Goal: a density of 6.40 g/cm³ (tolerance 0.03 g/cm³) for V (bcc), by adjusting the pressure. Method: EAM in LAMMPS 22 Jul 2025. I can only run calculations at the following settings: 0, 5, 10 and 20 GPa.

I began with a run at 0 GPa, which gave 6.08 g/cm³. So far the result is too low. It is known that pressure raises the density. On that basis I continued with 10 GPa, which gave 6.41 g/cm³.

The result lies within the tolerance of the target, so no further runs are needed. The exact target of 6.40 g/cm³ corresponds to roughly 9.70 GPa, interpolated between the runs.